Searching films that contain aluminium for a given surface energy

Using EAM in LAMMPS, I calculate the surface energy of one candidate at a time until one of 8 films that contain aluminium reaches 1.091 J/m², within 0.050 J/m².

For each candidate, the mean nearest-neighbour distance is known from earlier calculations and is given here.

| candidate | crystal structure | film | mean nearest-neighbour distance (Å) |
|---|---|---|---|
| Al5CoNi4(110) | P4/m | 18.3 Å | 2.440 |
| Al5Ni2(100) | C2/m | 4.4 Å | 2.463 |
| Al6Co(100) | C2/m | 8.6 Å | 2.532 |
| Al2CoNi2(010) | Imm2 | 7.0 Å | 2.426 |
| TiAl2(010) | Cmmm | 18.2 Å | 2.821 |
| TiAl4Cu(010) | Amm2 | 5.9 Å | 2.745 |
| Al2NiAg(010) | C2/m | 5.7 Å | 2.613 |
| AlCu5(100) | C2/m | 19.0 Å | 2.547 |

Earlier results on films that contain aluminium link a larger mean nearest-neighbour distance to a lower surface energy in most cases, and I rely on that when picking candidates.

1. My first calculation is for Al5CoNi4(110), and it gives 2.486 J/m².
2. The result lies above the target. Next I take TiAl4Cu(010), with a larger mean nearest-neighbour distance of 2.745 Å, and obtain 1.123 J/m².

That matches the target of 1.091 J/m², and I stop after two runs.